# A target density among crystals of space group Pmmn

We have 11 crystals of space group Pmmn and want one whose density is 7.4 g/cm³, plus or minus 0.3 g/cm³. One candidate at a time, we calculate it with r2SCAN+rVV10 in the unnamed code.

We start with the mean atomic mass, which is known for all of them.

| candidate | mean atomic mass (u) |
|---|---|
| V2O5 | 26.0 |
| NiSi | 43.4 |
| VNi4Mo | 63.6 |
| HfBrN | 90.8 |
| Nb2O5 | 38.0 |
| TiTaC2 | 63.2 |
| Ni3Mo | 68.0 |
| CrClO | 34.5 |
| Ta2O5 | 63.1 |
| HfNbO4 | 55.9 |
| Nb2S5 | 49.4 |

So for crystals of space group Pmmn, the earlier results suggest a rule: when the mean atomic mass is higher, the density is mostly higher too. We use that to pick candidates. First we calculate CrClO. The result is 3.6 g/cm³. Since that's too low, we look for a higher mean atomic mass. For Ta2O5 the mean atomic mass is 63.1 u, and the result is 7.6 g/cm³. This is close enough to the target of 7.4 g/cm³, so the search can stop with this crystal.